For Ga5Te3S2 (I4/mmm), we vary the pressure until the density matches 6.023 g/cm³ to within 0.020 g/cm³, calculated with PBE+D3(BJ) in VASP 6.6.1. Only the settings 0, 1, 2 and 4 GPa are admissible for the calculations.

The first run, at 0 GPa, gives 5.923 g/cm³.
2 GPa is chosen next because the value is too low and pressure raises the density. This run gives 6.136 g/cm³.
From a straight line through the last two runs, the target lies near 0.9 GPa. Running at the nearest setting, 1 GPa, yields 6.035 g/cm³.
The result is close enough to the target of 6.023 g/cm³, so no further runs are needed.

For reference, each run is listed below in order of execution.

| pressure (GPa) | density (g/cm³) |
|---|---|
| 0 | 5.923 |
| 2 | 6.136 |
| 1 | 6.035 |